## Selection of a crystal from crystals of three elements by its mean nearest-neighbour distance

Which of 13 crystals of three elements has a mean nearest-neighbour distance of 2.519 Å, within 0.030 Å? The mean nearest-neighbour distance is calculated for one candidate at a time, with PET-OMat-S in UPET.

For all candidates, the mean atomic mass is known beforehand. The values are listed below.

| candidate | structure | mean atomic mass (u) |
|---|---|---|
| Al6AsP5 | Pmm2 | 33 |
| Zr2Si3Ge | C2/m | 57 |
| CuPd2Rh3 | P-62m | 98 |
| Cu2AgRh | P2/m | 84 |
| ScAuC2 | P4/nmm | 66 |
| TaNbO5 | Cm | 51 |
| CoNiPt | P2/m | 104 |
| ZnGa2Te4 | I-4 | 102 |
| AlInAs2 | P3m1 | 73 |
| Al3CdPd2 | Fmm2 | 68 |
| TlFe3S3 | P6_3/m | 67 |
| NiCuTe2 | R-3m | 94 |
| LiNb2O4 | spinel | 37 |

For crystals of three elements, earlier results indicate that the mean atomic mass and the mean nearest-neighbour distance mostly rise together. Candidates were therefore chosen on this basis.

The search begins with NiCuTe2, which gives 2.664 Å. With the result too high, AlInAs2 is taken next, as its mean atomic mass of 73 u is lower. It gives 2.540 Å. The target 2.519 Å is thereby met, so this crystal was taken as the one looked for.